Among 10 crystals that contain aluminium, I searched for one with a band gap within 0.200 eV of 6.231 eV, calculating the candidates one at a time with HSE06 in PySCF 2.15.1. Before the calculations, the crystal structures had been relaxed with PBE. I already had the mean atomic mass for each candidate, as given below.

| candidate | structure | mean atomic mass (u) |
|---|---|---|
| GaAlN2 | P3m1 | 31.2 |
| AlIn2Sb2As | P3m1 | 95.8 |
| Al3BN4 | P-43m | 18.5 |
| InAlSb2 | R3m | 96.3 |
| AlGa2InSb4 | P3m1 | 96.0 |
| AlInP2 | R3m | 50.9 |
| AlN | NiAs type | 20.5 |
| Al2SbAs | P3m1 | 62.7 |
| GaAlAs2 | P-4m2 | 61.6 |
| InAlN2 | P3m1 | 42.5 |

For crystals that contain aluminium, earlier results indicate that a higher mean atomic mass mostly goes with a smaller value of band gap, and I chose the candidates with this in mind.

I started with GaAlAs2, which gives 1.522 eV. Since the result is too low, the next candidate has a lower mean atomic mass. I chose AlN (20.5 u), which gives 6.097 eV. This crystal meets the target of 6.231 eV, and I ended the search here.